We determine the biaxial strain in its plane at which the minimum direct gap of CdPSe3 (single layer) reaches 1.364 eV, within 0.020 eV, using PBEsol calculations in GPAW 26.7.0. Calculations are available only at 0, +1, +2 and +4 %.

We begin at +2 %, which gives 1.524 eV. The result lies above the target. To establish the direction, a second run at 0 % is needed, and it gives 1.671 eV.

From the last two runs, a linear estimate puts the target at about +4.2 %. The closest available setting is +4 %, which gives 1.357 eV. The result meets the target of 1.364 eV within the tolerance, ending the search after three runs.